## Searching over pressure for a target volume per atom in Zr3Hf2O10 (R-3m)

Our question: at what pressure does the volume per atom of Zr3Hf2O10 (R-3m) reach 10.809 Å³, within 0.020 Å³? We answer it with PBE calculations in VASP 6.6.1. Keep in mind that we cannot pick any setting we like. Runs exist for 0, 2, 4, 6 and 8 GPa and nothing else.

We start at 8 GPa. The result is 10.717 Å³. We are too low at the moment. Recall that pressure lowers the volume per atom. This points us to 4 GPa, which gives 10.878 Å³. A linear estimate from the last two runs puts the target near 5.7 GPa. We take the closest setting we have, 6 GPa. The result is 10.796 Å³. This is within the tolerance, and the search ends. In total we made three runs.